### Finding the strain along [100] under uniaxial stress at which ZrHfSe4 (C2/m) reaches a set volume per atom

This search finds the strain along [100] under uniaxial stress that gives ZrHfSe4 (C2/m) a volume per atom of 23.88 Å³, within 0.02 Å³. Each run is a PBE+D3(BJ) calculation in VASP. Calculations are available only at -3, -2, -1 and 0 %.

Starting at 0 %, the value is 24.28 Å³.

The value so far is too high. Since stretching a crystal usually gives it more volume, the next run uses -2 %, which gives 24.00 Å³.

A straight line through the last two runs reaches the target at about -2.9 %. The nearest available setting, -3 %, gives 23.87 Å³.

The value falls within the tolerance, and no further runs are needed.